Searching crystals that contain selenium for a chosen isotopically pure lattice thermal conductivity at 300 K

Our task is to find a crystal. It should have an isotopically pure lattice thermal conductivity at 300 K of 15.74 W/(m K), within 0.60 W/(m K). The candidates are 10 crystals that contain selenium, and we calculate them one by one with PET-MAD-S 1.6 in UPET 0.3.1. The next table shows one known value per candidate. It is the Debye temperature, taken from earlier calculations.

| candidate | structure | elastic Debye temperature (K) |
|---|---|---|
| CaSe | rock salt | 337.6 |
| ZnHgSeS | R3m | 204.9 |
| Zn4Te2SeS | P3m1 | 261.1 |
| GaCuSe2 | I-42d | 267.3 |
| Mg2Zn3SeS4 | I-4m2 | 331.0 |
| Ba3SeS2 | P-3m1 | 247.0 |
| MgCdSeS | Pmm2 | 239.3 |
| Zn5Cd2Se7 | R3m | 240.9 |
| Zn3Hg3Se2S4 | P3m1 | 207.1 |
| MgSe | wurtzite | 258.3 |

Here is a useful pattern from earlier results. Among crystals that contain selenium, the isotopically pure lattice thermal conductivity at 300 K is mostly higher when the Debye temperature is higher. This guides the search.

1. Our first choice is Zn3Hg3Se2S4. For it we obtain 1.29 W/(m K).
2. The result is below what we want. We turn to Zn4Te2SeS, which has a higher Debye temperature of 261.1 K. Its calculation gives 9.68 W/(m K).
3. The target is higher than this. We move to a crystal with a higher Debye temperature. That is GaCuSe2, at 267.3 K. The result is 6.34 W/(m K).
4. The result for GaCuSe2 is a surprise. It lies further from the target, although the Debye temperature suggested otherwise. The Debye temperature is not the only factor. The search continues. Since we're below the target, we try Mg2Zn3SeS4, with its higher Debye temperature of 331.0 K. It gives 15.32 W/(m K).

This crystal fits. The search is over.